### Determination of the share of Ge replaced by Si that sets the lattice parameter a of PdPtGe (Pm)

For PdPtGe (Pm), the share of Ge replaced by Si is varied until the lattice parameter a equals 6.491 Å within 0.003 Å. Each run uses PBEsol in the unnamed plane-wave code. Runs are possible only at the following settings: 0, 33.3, 66.7 and 100 %.

Run 1 is made at 66.7 %. Result: 6.486 Å. The value is too low. With a single run the direction is unknown, so a second run follows at 100 %, giving 6.374 Å. Since the result moved away from the target, the search turns to 33.3 %. It gives 6.493 Å. This is within the tolerance of the target, and the search stops after three runs. Between the runs, the interpolated setting for exactly 6.491 Å is about 42.8 %.

The table that follows summarizes every run, in the order in which it was made.

```
share replaced (%)  a (Å)
66.7                6.486
100                 6.374
33.3                6.493
```